Calculations with Stillinger-Weber in LAMMPS are used to answer one question: at which pressure does Zn2SeS (R3m) reach a volume per atom of 20.745 Å³, within 0.040 Å³? Only a fixed set of settings can be run: 0, 1, 2 and 3 GPa.

Our first run is at 0 GPa. It yields 21.432 Å³.

Here the result is too high. Since pressure lowers the volume per atom, we can tell where to look rather than guess. The next run uses 2 GPa, and it yields 20.941 Å³.

From the last two points, a straight line predicts the target at roughly 2.8 GPa. At 3 GPa, the nearest available setting, we get 20.730 Å³.

We are now within the tolerance, and the search is complete.